At which share of Te replaced by S does the volume per atom of Bi2P2Te3 (C2/m) reach 27.92 Å³, within 0.20 Å³? We answer this with calculations using AM05 in SIESTA. Runs can be done at 0, 33.3, 50 and 83.3 %, and at no other setting.

Starting at 50 %, the calculation gives 25.46 Å³.

The result is too low, and one point does not give a direction. A second run at 0 % gives 27.92 Å³.

This result is within the tolerance, and the search ends after two runs.